**Energy above the undeformed crystal of SnTe (rock salt) and the uniaxial strain along z required for a given value**

This entry determines, by calculations with r2SCAN in the unnamed code, the uniaxial strain along z that brings the energy above the undeformed crystal of SnTe (rock salt) to 2.8 meV/atom within 0.5 meV/atom. Calculations are available at the following settings only: +0.5, +1, +1.5, +2, +2.5 and +3 %.

A first run at +1 % gives 1.2 meV/atom.

The search has so far produced a value that is too low. Because the energy rises as the crystal is deformed further, it proceeds to +2.5 %, where the result is 7.2 meV/atom.

The target falls between the results at +1 % and +2.5 %. The setting +2 % lies between them, and there the result is 4.7 meV/atom.

With the target between the values for +1 % and +2 %, the next calculation is made at +1.5 %, yielding 2.7 meV/atom.

This falls within the tolerance of the target, so the search ends.

For reference, the runs are set out below in the order in which they were made.

| strain (%) | energy above the undeformed crystal (meV/atom) |
|---|---|
| 1 | 1.2 |
| 2.5 | 7.2 |
| 2 | 4.7 |
| 1.5 | 2.7 |